Of 8 crystals of four elements, the aim was to identify one with an effective electron mass of 0.103 mₑ, to within 0.020 mₑ. The effective electron mass was obtained with PBE in FLEUR MaX-R8.1, candidate by candidate. The table below lists the band gap of the candidates, as obtained in earlier calculations.

\begin{tabular}{lr}
\hline
candidate & band gap (eV) \\
\hline
BaSrMg4Bi4 (P-3m1) & 0.43 \\
ScAlGa2N4 (P3m1) & 2.36 \\
Mg2Zn2TeS3 (Amm2) & 1.03 \\
CaSnBi2O6 (R-3) & 2.76 \\
SiGeSn2C4 (P3m1) & 1.24 \\
YSc2InN4 (I4/mmm) & 0.71 \\
ZrHfTiO6 (P3m1) & 1.86 \\
AlGaInP3 (P3m1) & 1.01 \\
\hline
\end{tabular}

In selecting candidates, I relied on the trend found earlier for crystals of four elements: those with a larger band gap mostly showed a larger effective electron mass. The search began with Mg2Zn2TeS3, which gave 0.191 mₑ. This was too high, so a crystal with a smaller band gap was tried next: AlGaInP3, with a band gap of 1.01 eV. It gave 0.108 mₑ. This was the crystal that had been sought, and the search ended there.